We sought the biaxial strain in the (0001) plane at which the density of BaTiO3 (R3m) reaches 5.42 g/cm³ within 0.01 g/cm³, using PBE calculations in VASP 6.6.1. Calculations are available only at the following settings: 0, +1, +2 and +3 %.

The search started at 0 % with a result of 5.72 g/cm³. Because stretching a crystal usually lowers its density, a value that is too high indicates on which side the target lies. The next run was therefore made at +2 % and yielded 5.52 g/cm³. A linear estimate from the last two results places the target near +3.0 %. At the closest available setting, +3 %, we obtain 5.42 g/cm³. The tolerance is thus satisfied, and the search terminates after three runs.